**Finding the strain along [100] under uniaxial stress at which Ba2Fe4P3Br3 (Amm2) reaches a target net spin moment per atom**

For Ba2Fe4P3Br3 (Amm2), the aim is to find the strain along [100] under uniaxial stress at which the net spin moment per atom comes to 0.889 μB, within 0.002 μB, using PBEsol calculations in GPAW. Within this work, runs are possible at -3, -1.5, 0, +1.5 and +3 % and at no other settings.

First, -1.5 % is tried, giving 0.833 μB.

This is too low, and a single run does not show which way to go, so a second run is made at 0 %. It gives 0.871 μB.

Although the last step moved toward the target, it fell short, and +1.5 % is tried next, giving 0.883 μB.

Since the last step did not go far enough, +3 % comes next, giving 0.889 μB.

Here the tolerance is met, and the search stops after four runs in total.